Target: a minimum direct gap of 1.69 eV for MgGeAs2 (I-42d), within 0.03 eV. Calculations with GLLB-SC in GPAW search over pressure. All crystal structures had first been relaxed with HSE06. Only the settings 0, 1.5, 3 and 4.5 GPa are available for runs.

The search starts at 0 GPa and gets 1.60 eV. The first run sat at the edge of the settings and fell short. Only one side is left to try. 3 GPa comes next and yields 1.92 eV. On a straight line through the last two points, the target lies at about 0.8 GPa. A run at the nearest setting, 1.5 GPa, gives 1.76 eV. The target of 1.69 eV lies between the results for 0 GPa and 1.5 GPa, the two neighbouring settings, and is matched by neither within tolerance, so no setting is found. 1.5 GPa is closest, with 1.76 eV. A linear estimate between them gives about 0.8 GPa.